Target for this series: a minimum direct gap of 4.42 eV for BN (P6_3/mmc), within 0.01 eV, by adjusting the isotropic strain. Calculations are done with PBEsol in the unnamed plane-wave code. The accessible settings are limited to 0, +0.6, +1.2, +1.8, +2.4 and +3 %, and the answer is therefore confined to these values.

Starting at 0 %, the calculation yielded 4.49 eV. Because the first run was made at the extreme setting and its result was too high, the search can proceed in one direction only. The run at +0.6 % followed and gave 4.46 eV. A linear estimate from the last two results places the target near +1.40 %. The run at +1.2 %, the closest setting available, gave 4.44 eV. A straight line through the last two runs reaches the target at about +1.80 %. The nearest available setting, +1.8 %, gave 4.42 eV. The result agrees with the target of 4.42 eV within the tolerance, so no further runs are needed. The search took four runs.